Using rSCAN in GPAW 26.7.0, we search for the pressure that gives RbF (rock salt) a band gap of 6.48 eV, within 0.02 eV. Calculations were possible only at 0, 1, 2 and 3 GPa.

The first run, at 0 GPa, gives 6.35 eV.
Our first run used the outermost setting there is, and the value it gave is too low. That leaves just one side to explore, so we move on to 1 GPa, which yields 6.47 eV.
That is close enough to the target of 6.48 eV, and the search stops after two runs.